This section looks for an ionisation energy of 5.981 eV, within 0.060 eV, among 15 films that contain zinc. We compute the ionisation energy of each candidate separately, with PBEsol in GPAW 26.7.0. Earlier calculations provide the mean nearest-neighbour distance for each candidate, as listed in the table.

| candidate | crystal structure | film | mean nearest-neighbour distance (Å) |
|---|---|---|---|
| MnZnCdTe3(010) | Imm2 | 6.6 Å | 2.6545 |
| ZnTe(10-10) | wurtzite | 7.4 Å | 2.5569 |
| KZnP(11-20) | – | 8 Å, K at the surface | 2.5412 |
| ZnHgS2(11-20) | R3m | 5.9 Å | 2.3225 |
| ZnGeN2(100) | Pna2_1 | 10.9 Å | 1.8604 |
| Zn2TeSe(11-20) | R3m | 6.2 Å | 2.4440 |
| MgZnO2(010) | Pmc2_1 | 16.8 Å | 1.9449 |
| ZnCd3Se3S(010) | Cm | 6.2 Å | 2.4595 |
| BaZn2P2(101) | I4/mmm | 7.6 Å | 2.5460 |
| Zn3SeS2(11-20) | P3m1 | 3.9 Å | 2.2642 |
| ZnCdO2(11-20) | R3m | 6.7 Å | 1.9529 |
| ZnO(110) | zinc blende | 4.8 Å | 1.8865 |
| Na4ZnCdS4(001) | I222 | 5.4 Å | 2.5743 |
| Zn2SeS(100) | Pmn2_1 | 3.9 Å | 2.2740 |
| ZnGeAs2(11-20) | R3m | 8.0 Å | 2.3942 |

For films that contain zinc, a larger mean nearest-neighbour distance mostly goes with a lower ionisation energy. The search uses this trend to pick candidates. For Zn2TeSe(11-20), the first candidate, the ionisation energy is 5.412 eV. This is too low. So a crystal with a smaller mean nearest-neighbour distance is next: Zn3SeS2(11-20), with a mean nearest-neighbour distance of 2.2642 Å. It gives 5.989 eV. The crystal matches the target within the tolerance. The search ends.